## Searching crystals that contain phosphorus for a target band gap

We ask which of 13 crystals that contain phosphorus has a band gap of 1.28 eV, within 0.08 eV. We compute the band gap for one candidate at a time with sX-LDA in VASP 6.6.1. Structural relaxation preceded these calculations and used r2SCAN. For guidance, the known mean atomic mass of each candidate appears below.

| candidate | structure | mean atomic mass (u) |
|---|---|---|
| BeSnP2 | I-42d | 47.42 |
| GaB2SbP2 | P3m1 | 45.84 |
| Ga3SbAsP | Imm2 | 72.80 |
| SrZrPI | R3m | 84.18 |
| Sr2Au2AsP | P-6m2 | 112.51 |
| GaAlP2 | I-42d | 39.66 |
| NaLi2LaP2 | P-3m1 | 39.62 |
| Ba2Sr2P2O | I4/mmm | 75.41 |
| Al3InPN3 | Pm | 33.60 |
| SiBPN4 | R3 | 17.99 |
| GaAlP2 | R3m | 39.66 |
| ZrPbPI | R3m | 114.07 |
| B3SbAsP | Imm2 | 43.35 |

The choice of candidates follows a trend in earlier results for crystals that contain phosphorus. There, a higher mean atomic mass mostly comes with a smaller band gap.

The first candidate is SrZrPI. Its band gap comes out as 0.00 eV.

This falls short of the target. The next candidate has a lower mean atomic mass. We choose BeSnP2, with 47.42 u, which yields 1.32 eV.

This lies within the tolerance, so this crystal is the one looked for.